At what biaxial strain in the (001) plane does the strain normal to the plane of SiPb2Se4 (P2_1/c) come to 1.482 %, within a tolerance of 0.100 %? This is settled by calculations at the PBEsol level in VASP. Calculations are, however, available only at -1.5, -0.75, +0.75 and +1.5 %, so the answer must be drawn from these settings alone.

The calculation at -0.75 % returns 0.725 %.

Because a crystal that is stretched in a plane usually gets thinner across it, a value that is too low indicates which side of the range to explore. The next run, at -1.5 %, yields 1.443 %.

This agrees with the target of 1.482 % to within the tolerance, and the search ends after two runs.